**Searching crystals of space group Cmmm that contain palladium for a target density**

PBEsol calculations in VASP are run on 13 crystals of space group Cmmm that contain palladium, one at a time, until one shows a density of 9.1 g/cm³ within 0.3 g/cm³.

The mean atomic mass of each candidate is known in advance and given below.

| candidate | mean atomic mass (u) |
|---|---|
| Fe4Co5Pd | 62.4 |
| MnPd5 | 97.8 |
| TiNi2PdSi8 | 41.4 |
| LaGaInPd | 107.5 |
| Co3Pd | 70.8 |
| Ni3Pd | 70.6 |
| CuPd3 | 95.7 |
| SrPd4Pt | 118.1 |
| Fe2CoPd | 69.3 |
| Co3PdSi8 | 42.3 |
| MnCo2Pd5 | 88.1 |
| MnPdF4 | 39.6 |
| CaZrPd2Pb | 110.3 |

The choice follows a trend from earlier results for crystals of space group Cmmm that contain palladium: where the mean atomic mass is higher, the density is mostly higher as well.

The search starts with MnPdF4, which yields 5.0 g/cm³.

This is too low, so the next candidate has a higher mean atomic mass: MnCo2Pd5, at 88.1 u. It gives 10.8 g/cm³.

A linear estimate from the last two results places the target near a mean atomic mass of 73.9 u. The closest candidate left is Co3Pd, at 70.8 u, which yields 10.1 g/cm³.

Drawing a straight line through the last two points gives a mean atomic mass of about 46.1 u for the target. Co3PdSi8, with 42.3 u, is the nearest remaining candidate and gives 5.3 g/cm³.

By a linear estimate, the target corresponds to a mean atomic mass of about 64.9 u. The next candidate is Fe4Co5Pd, nearest at 62.4 u, which gives 9.1 g/cm³.

The result meets the target, so this crystal ends the search.